### Search over pressure for a chosen minimum direct gap of CaTe (rock salt)

Target: a minimum direct gap of 3.937 eV for CaTe (rock salt), within 0.005 eV. Calculations with G0W0@PBE in VASP search over pressure. The geometries come from an earlier relaxation with PBEsol. Only the settings 0, 0.5, 1 and 1.5 GPa are available for runs.

At 0 GPa, the result is 3.969 eV. The first run used the extreme setting and gave a value that is too high, so only settings on one side remain. The next is 0.5 GPa, which gives 3.938 eV. This is within tolerance of the target, 3.937 eV, and the search ends after two runs.